At which share of Ti replaced by Zr does TiN (rock salt) attain a density of 7.00 g/cm³ within 0.09 g/cm³? I address this question with PBE in GPAW. The settings available to me were 0, 25, 50, 75 and 100 %, and I have no results in between.

A first calculation at 0 % results in 5.34 g/cm³. My first result, obtained at one limit of the settings, was below the target. With only one direction left to explore, I ran 50 % next and obtained 6.32 g/cm³. The last two runs, joined by a straight line, put the target at roughly 85 %. At 75 %, the nearest available setting, I find 6.79 g/cm³. Moving on in the same direction to 100 %, since the last step fell short, I find 7.25 g/cm³. I could not find a setting that reaches 7.00 g/cm³ within the tolerance. The neighbouring settings 75 % and 100 % bracket the target, yet both miss it. I report 75 % as the closest, at 6.79 g/cm³, and a straight line between the two results crosses the target at roughly 86 %.

All calculations described above appear in the following table, in the order they were made.

| share replaced (%) | density (g/cm³) |
|---|---|
| 0 | 5.34 |
| 50 | 6.32 |
| 75 | 6.79 |
| 100 | 7.25 |